At what pressure does the band gap of CdCu2SiSe2S2 (Fmm2) reach 1.04 eV, to within 0.01 eV? This question is addressed here by calculations with MS2 in GPAW. The geometries were not optimised in this step, having previously been relaxed with HSE06. The set of settings at which calculations were possible is limited to 0, 0.5, 1 and 2 GPa.

Calculated at 1 GPa, the value is 1.00 eV.

The value lies below the target. To establish the direction in which to proceed, a second run is made at 2 GPa, with the result 1.06 eV. No setting satisfies the requirement. The target, 1.04 eV, falls between the results obtained with the neighbouring settings 1 GPa and 2 GPa, and neither is within the tolerance. Setting 2 GPa comes nearest, with 1.06 eV. Interpolating linearly between the two gives approximately 1.67 GPa.